## Finding the biaxial strain in the (0001) plane that gives MnB2 (P6/mmm) a chosen in-plane stress

At which biaxial strain in the (0001) plane does the in-plane stress of MnB2 (P6/mmm) reach 11.3 GPa, within 1.0 GPa? Calculations with PET-OMat-S in UPET 0.3.1 answer this. Calculations are available only at the following settings: -1.6, -0.8, +0.8 and +1.6 %.

The search starts at +0.8 %, where the calculation gives 5.9 GPa. It helps here to recall that more stretching needs more tensile stress. The value obtained so far is too low, so the next run uses +1.6 %, on the side this indicates, and yields 11.5 GPa. That is within the tolerance, and the search stops here.